Identification of a crystal with a given volume per atom from among crystals that contain oxygen

Among 10 crystals that contain oxygen, one is sought whose volume per atom equals 13.87 Å³ within 0.20 Å³. The candidates are calculated one after the other with r2SCAN in VASP 6.6.1.

Already known for all candidates is the mean atomic mass, listed in the table below.

```
candidate     structure  mean atomic mass (u)
Zn2AlIn3O8         R-3m                 45.01
Zr5HfSi2O16       I-4m2                 39.45
ZrO2               Pbca                 41.07
HfSi2GeO8          Immm                 36.27
SrIr2PbO6         P-6m2                 77.53
ScAlO3             Imma                 23.99
MgTiO3             P4mm                 24.03
ZrHfTi2O8          Cmmm                 41.12
Ti2Pb2O5         P4/mmm                 65.57
Mg2Zn2SiSnO8       C2/m                 32.44
```

The choice is guided by earlier results for crystals that contain oxygen: where the mean atomic mass is higher, the volume per atom is mostly larger as well. The first candidate is Zr5HfSi2O16, whose volume per atom comes out as 10.56 Å³. To raise the result, the search moves to a higher mean atomic mass: SrIr2PbO6, with 77.53 u, gives 13.68 Å³. This crystal therefore satisfies the condition, and the search ends after two runs.